The goal is the biaxial strain in the (110) plane at which B2PN (I-42d) has a volume per atom of 8.53 Å³, to within 0.01 Å³. Each run uses PBEsol in Quantum ESPRESSO 7.5. Only 0, +0.5, +1 and +1.5 % are open to calculation.

Start at 0 %. This gives 8.50 Å³. So far the result is too low. We know that stretching a crystal usually gives it more volume. That points to +0.5 %, which gives 8.57 Å³. Between 0 % and +0.5 % there is no further setting to try. Their results enclose 8.53 Å³ but lie outside the tolerance. 0 % comes closest, with 8.50 Å³. Interpolating gives roughly +0.21 %.